## Which of the films that contain strontium has the wanted surface energy

Which of 10 films that contain strontium has a surface energy of 0.409 J/m², within 0.030 J/m²? We calculate the surface energy with PBEsol in Quantum ESPRESSO, one candidate at a time. The following table collects the mean nearest-neighbour distance of the candidates, as earlier calculations give it.

```
candidate       crystal structure    film  mean nearest-neighbour distance (Å)
SrB6(110)                   Pm-3m  14.7 Å                                1.876
SrPd2Ge2(100)              I4/mmm   6.6 Å                                2.607
BaSrPI(11-20)                 R3m   6.9 Å                                3.035
SrSnP(100)                 P4/nmm   8.6 Å                                2.622
SrCaPCl(110)               P4/mmm   9.1 Å                                2.848
Sr2HfTiO6(100)               I4/m  11.2 Å                                2.041
Sr3As4(010)                  Fdd2  13.3 Å                                2.757
SrRuO3(100)                  Pnma   8.2 Å                                2.027
SrNiCuAs2(100)              I-4m2   4.1 Å                                2.453
Sr2CuO3(010)                 Immm   5.9 Å                                2.098
```

To choose among the candidates, the search uses what earlier results show for films that contain strontium, namely that a larger mean nearest-neighbour distance mostly comes with a lower surface energy.

The first candidate, SrPd2Ge2(100), gives 1.035 J/m². Since the value is too high, we choose SrCaPCl(110), with a larger mean nearest-neighbour distance of 2.848 Å. The calculation gives 0.340 J/m². Joining the last two results by a straight line, we expect the target at a mean nearest-neighbour distance of about 2.824 Å. Sr3As4(010), at 2.757 Å, lies nearest and gives 0.555 J/m². The results collected so far and the rule behind the search point to a mean nearest-neighbour distance between 2.757 Å and 2.848 Å. The untried candidates do not reach into this window, so the search closes without a find. Of the crystals computed, SrCaPCl(110) comes closest, with 0.340 J/m².